The task is to find which of 10 crystals of space group P-42_1m has a shear modulus of 69.5 GPa, give or take 3.0 GPa. Each candidate is calculated in turn with SevenNet-0, using SevenNet.

Previous calculations have established the formation energy of every candidate. These values are collected in the following table.

```
candidate	formation energy (eV/atom)
MgBi2O6	-1.1950
TlBiF4	-2.1999
HfGeO4	-2.5481
TiSiO4	-2.7691
MgAs2O6	-1.4788
MgTa2O6	-2.8776
Y2Si3P4O3	-1.4869
TiRuO4	-1.9887
MgSb2O6	-1.6799
Y2Si3As4O3	-1.3401
```

Previous results for crystals of space group P-42_1m point to a pattern. Those with a higher formation energy tend to have a lower shear modulus, and this pattern steers the search. For Y2Si3P4O3, tried first, the shear modulus is 28.0 GPa. Too low, so we move to a lower formation energy. The choice is TiRuO4, whose formation energy is −1.9887 eV/atom, and its result is 68.4 GPa. The value now falls within the accepted range around the target, so this is the crystal the search was after.